**Selection by Debye temperature within a set of crystals of space group Cm**

We look for a crystal among 12 crystals of space group Cm whose Debye temperature is 457 K, to within 10 K. Each candidate is calculated in turn, using MACE-MPA-0 in MACE 0.3.16. The candidates and their volumes per atom, known from earlier calculations, are shown in the table below.

```
candidate  volume per atom (Å³)
La3AlO6                   14.87
AlGaInN3                  12.59
In2Ni3Au2                 17.06
AlGaInAs3                 25.53
Nb2AsP3                   16.44
ScInO3                    13.01
Al4B2O                    14.69
AlGaInP3                  22.72
Zn2CdTe2S                 28.28
NiPtRu2                   13.74
AlGaInSb3                 31.76
Co5Cu                     11.07
```

Earlier results for crystals of space group Cm show that those with a larger volume per atom mostly have a lower Debye temperature. This trend guides the choice of candidates. We start with ScInO3. The calculation gives 392 K. Too low, so we move to a smaller volume per atom. The candidate is Co5Cu, at 11.07 Å³. The calculation yields 451 K. The tolerance is met by this crystal. The search took two runs in total.